LAMMPS 22 Jul 2025 calculations with rigid-ion Morse guide the search. The target is a mean nearest-neighbour distance of 1.8132 Å for Si3GeO8 (C2/m), within 0.0010 Å. We vary the biaxial strain in the (100) plane. We can run the calculation only at -1, 0, +1 and +2 %.

The first run, at +1 %, gives 1.8332 Å. Here stretching a crystal usually moves its atoms apart. Our result is too high, so 0 % is the sensible next step. It yields 1.8270 Å. The last step goes the right way but not far enough. We move on to −1 %. It gives 1.8135 Å. This meets the target of 1.8132 Å. The search ends.